### Search over strain along [110] under uniaxial stress for a target transverse strain in KCdSb (P4/nmm)

We want to know the strain along [110] under uniaxial stress at which KCdSb (P4/nmm) has a transverse strain of -0.24 %, to within 0.04 %. The runs below were done with r2SCAN+SOC in the unnamed plane-wave code. Results can be looked up for the settings -1.5, -0.75, +0.75 and +1.5 %, but not for any intermediate setting.

At -0.75 %, the first run gives 0.21 %. We know that a crystal that is stretched in one direction usually shrinks across it. With the value too high, the next run uses +0.75 % and gives -0.21 %. This meets the target within the tolerance. In total the search took two runs.